At which biaxial strain in the (100) plane does the mean nearest-neighbour distance of W3MoSi8 (Cmmm) reach 2.6016 Å, within 0.0010 Å? I answer this question with calculations using r2SCAN in VASP 6.6.1. The available data are limited to the settings -0.5, 0, +0.5 and +1 %.

I started the search at 0 %, where the value comes out as 2.5883 Å. The search has so far produced a value that is too low. As stretching a crystal usually moves its atoms apart, the setting to try next is +1 %. Its result is 2.6018 Å.

The result falls within the tolerance, and two runs were enough to reach it. Interpolation between the calculated points places exactly 2.6016 Å at approximately +0.985 %.